To find which of 11 crystals of space group P4_2/mnm reaches a formation energy of −1.0052 eV/atom (within 0.1000 eV/atom), I calculated candidates one after the other using PBEsol in VASP.

Here is the volume per atom for each candidate, taken from earlier calculations:

\begin{tabular}{lr}
\hline
candidate & volume per atom (Å³) \\
\hline
Na3AgO3 & 14.36 \\
ZrNi4As2 & 12.98 \\
TcO2 & 10.37 \\
GaSb & 30.21 \\
AlSb & 30.89 \\
Nb2CoO6 & 11.18 \\
SiO2 & 7.87 \\
Ta2PdO6 & 11.86 \\
HfNi4As2 & 12.86 \\
LuPd4P2 & 15.40 \\
MgNb2O6 & 11.34 \\
\hline
\end{tabular}

For crystals of space group P4_2/mnm, previous results suggest that the volume per atom and the formation energy mostly rise together. Candidates with a larger volume per atom should therefore have a higher formation energy, and I chose on that basis.

Starting with Nb2CoO6, I got a formation energy of −2.3059 eV/atom. That is too low, so the next candidate needed a larger volume per atom: LuPd4P2, with 15.40 Å³. It gave −0.8336 eV/atom. A linear estimate from the last two results gives a volume per atom of about 14.91 Å³. The nearest candidate still left was Na3AgO3 (14.36 Å³), which gave −1.0497 eV/atom. Since this is within the tolerance, this crystal is the answer, found after three runs.